Picking a crystal from crystals of four elements to match a set Debye temperature

Here I look among 11 crystals of four elements for one with a Debye temperature of 189.80 K within 20.00 K, calculating each candidate in turn with LDA in Quantum ESPRESSO.

Here is the volume per atom of each candidate as known from earlier calculations.

| candidate | volume per atom (Å³) |
|---|---|
| SrCaBrN (P2/m) | 21.1 |
| AlGa2SbP2 (P3m1) | 22.2 |
| ZnCd2Te2Se (P3m1) | 29.2 |
| AlInAg2Te4 (I-4) | 30.6 |
| ScAlIn2N4 (Cmmm) | 10.9 |
| BaScO2F (P4/mmm) | 13.8 |
| HfBN2Cl (I-4m2) | 13.0 |
| BaGaO2F (P4/mmm) | 12.4 |
| Li2Al2SiGe (P-4m2) | 16.8 |
| YAlIn2N4 (P2/m) | 11.8 |
| AlGaHgS4 (I-4) | 21.3 |

Among crystals of four elements, a larger volume per atom has mostly gone with a lower Debye temperature in earlier results, and this guides my choice.

For YAlIn2N4, my first candidate, I obtain 566.36 K. The value is too high, so the next candidate is ZnCd2Te2Se, with a larger volume per atom of 29.2 Å³. It yields 179.76 K. The result is within the tolerance, so this is the crystal I wanted.